The question is at which strain along [0001] under uniaxial stress the volume per atom of AlN (wurtzite) reaches 10.66 Å³, within 0.01 Å³. Calculations with PBE in GPAW 26.7.0 are used to answer it. The accessible settings are limited to -1.6, -0.8, 0, +0.8 and +1.6 %, and the answer is therefore confined to these values.

The first run, at 0 %, gave 10.71 Å³. It is known that stretching a crystal usually gives it more volume. As the present value is too high, the search moved to -1.6 %, which gave 10.61 Å³. A straight line through the last two runs reaches the target at about -0.80 %. The nearest available setting, -0.8 %, gave 10.66 Å³. This result falls within the accepted tolerance around the target of 10.66 Å³. No further setting was tested.